## Biaxial strain in the (0001) plane needed for a given volume per atom in SnPb2I6 (P-3m1)

Calculations with rVV10, run in the unnamed code, were used to find the biaxial strain in the (0001) plane that brings the volume per atom of SnPb2I6 (P-3m1) to 41.616 Å³, allowing a deviation of 0.090 Å³. For this question the available runs cover -1.5, 0, +1.5 and +3 % only.

The first run, at +3 %, gives 43.296 Å³.

The value so far is too high, and since stretching a crystal usually gives it more volume, the next setting to try is 0 %, which gives 42.210 Å³.

By a linear estimate from the last two runs, the target should lie near −1.6 %. Using the closest available setting, −1.5 %, gives 41.592 Å³.

The value is close enough to the target of 41.616 Å³, which ends the search after three runs.